The question here concerns La2O3 (P-3m1): for what pressure is its mean nearest-neighbour distance equal to 2.3704 Å, within 0.0020 Å? I address it with LDA, as implemented in VASP. The available data are limited to the settings 0, 2, 4, 6 and 8 GPa.

A first calculation at 0 GPa yields 2.4027 Å.

It is known that pressure usually brings the atoms closer together. With the current value too high, this points me towards 2 GPa, where the result is 2.3941 Å.

On a linear estimate from the last two runs, the target lies at about 7.5 GPa. The next run was therefore at 8 GPa, which is as close as the settings allow, and it gives 2.3716 Å.

This lies within the tolerance of the target, so I end the search here, after three runs.

Every run mentioned above is listed in the next table, in the sequence in which I carried them out.

```
pressure (GPa)  mean nearest-neighbour distance (Å)
0                                            2.4027
2                                            2.3941
8                                            2.3716
```